Question: at which pressure does the density of InB5As6 (Amm2) reach 4.30 g/cm³, within 0.03 g/cm³? Calculations with rev-vdW-DF2 in VASP are used to answer it. Only the following settings can be checked: 0, 1.5, 3 and 6 GPa.

The first run, at 3 GPa, gives 4.71 g/cm³. So far the value is too high, and pressure raises the density. On that basis 1.5 GPa is next. Outcome: 4.54 g/cm³. From the last two points, a linear estimate places the target at about -0.6 GPa. The run at 0 GPa, the closest setting, returns 4.31 g/cm³. That is within tolerance of the target, so the search stops here.